# The biaxial strain in its plane at which ZrHfS4 (single layer) reaches a given mean nearest-neighbour distance

At which biaxial strain in its plane does the mean nearest-neighbour distance of ZrHfS4 (single layer) reach 2.561 Å, within 0.002 Å? Calculations with r2SCAN in VASP answer this. The available settings are -3, -1.5, 0, +1.5 and +3 %, and no others.

Start at 0 %. The result is 2.548 Å.

So far the value is too low. Since stretching a crystal usually moves its atoms apart, we move to +3 %. The result is 2.572 Å.

From the last two runs, a straight line puts the target at about +1.6 %. The nearest setting is +1.5 %. There we get 2.560 Å.

The result is close enough to 2.561 Å. The search ends after three runs.